# Worked example: which strain along [100] under uniaxial stress yields the wanted uniaxial stress for CoIrSiGe (P2_1)

Our target is a uniaxial stress of 1.170 GPa for CoIrSiGe (P2_1), with a tolerance of 0.200 GPa. The quantity to vary is the strain along [100] under uniaxial stress. Calculations are done with PET-OMat-S in UPET 0.3.1. Only the settings -1.5, -0.75, +0.75 and +1.5 % are available for the calculations.

At -0.75 %, the calculation gives -1.221 GPa. We have a value that is too low. It is known that more stretching needs more tensile stress. That points the search toward +0.75 %. With +0.75 % we obtain 0.870 GPa. The direction is correct. The step was too small, so we try +1.5 %. This gives 1.620 GPa. The settings +0.75 % and +1.5 % are neighbours. The target 1.170 GPa lies between their results. Neither result is within the tolerance, however. The closer of the two is +0.75 %, with 0.870 GPa. A straight line between the two results reaches the target at about +1.05 %.